## Finding the share of Zn replaced by Mg that gives ZnTe (zinc blende) a chosen effective electron mass

Calculations with PBE+D3 in SIESTA locate the share of Zn replaced by Mg at which the effective electron mass of ZnTe (zinc blende) comes to 0.177 mₑ, accepting a deviation of 0.004 mₑ. We compute this quantity only at 0, 25, 50, 75 and 100 %.

At 0 %, the calculation yields 0.085 mₑ. The search starts at one end of the range, where the value turns out too low. The remaining settings all lie on one side, and the run with 50 % returns 0.133 mₑ. From a linear estimate, the target lies at about 96 %. The nearest setting we can use is 100 %, and it yields 0.175 mₑ. With this value inside the tolerance around the target of 0.177 mₑ, the search concludes.